**Biaxial strain in the (001) plane required for a target volume per atom in Y2C3 (I-43d)**

The question was at which biaxial strain in the (001) plane the volume per atom of Y2C3 (I-43d) reached 13.708 Å³, within 0.030 Å³. It was answered with PBEsol calculations in Quantum ESPRESSO. Runs were available for 0, +0.75, +1.5 and +2.25 %, and only for these.

A first run was made at 0 %. It gave 13.495 Å³. +0.75 % was run next and gave 13.651 Å³. It lay on the side indicated by physics, since stretching a crystal usually gives it more volume and the value so far had been too low. Since the last step had not gone far enough, the search continued to +1.5 %. The result was 13.811 Å³. The closest result was 13.651 Å³, obtained with +0.75 %. No setting fell within the tolerance: the neighbouring settings +0.75 % and +1.5 % gave results on either side of 13.708 Å³, and a straight line between them reached it at about +1.02 %.

All runs are collected in the table below, in the sequence in which they were performed.

```
strain (%)  volume per atom (Å³)
0                         13.495
0.75                      13.651
1.5                       13.811
```